## The volume per atom of Li3PO4 (Pnma) as a function of biaxial strain in the (010) plane: work so far

The question for Li3PO4 (Pnma) is at which biaxial strain in the (010) plane its volume per atom reaches 9.986 Å³, within 0.020 Å³. We answer it with r2SCAN calculations in the unnamed code. The available settings are 0, +1, +2 and +3 %, and any answer must come from this list.

A first run at 0 % yields 9.754 Å³. Our current value was too low. Physics helps here: stretching a crystal usually gives it more volume. That fixes the side of the next setting, +2 %, and the run there gave 9.983 Å³. That meets the target of 9.986 Å³ within the tolerance, which ends the search after two runs.